Calculations with PBE, run in CP2K 2026.2, were used to find the thickness of a film with (0001) faces that brings the density of states near the Fermi level of NbMo2 (CdI2 type) to 1.25 states/eV per atom, allowing a deviation of 0.02 states/eV per atom. For this question the available runs cover 5.6, 8.4, 11.2 and 14 Å only.

Starting at 8.4 Å, the calculation gives 0.97 states/eV per atom.
The result is below what is sought. To learn which way the setting should change, a second calculation is done at 11.2 Å, which gives 0.89 states/eV per atom.
Since the step led away from the target, the next setting, 5.6 Å, lies on the opposite side. It gives 1.24 states/eV per atom.
This result lies within the tolerance, and the search ends.

The table that follows lists each of these runs in turn, in the order they were made.

| thickness (Å) | DOS within 0.2 eV of the Fermi level (states/eV per atom) |
|---|---|
| 8.4 | 0.97 |
| 11.2 | 0.89 |
| 5.6 | 1.24 |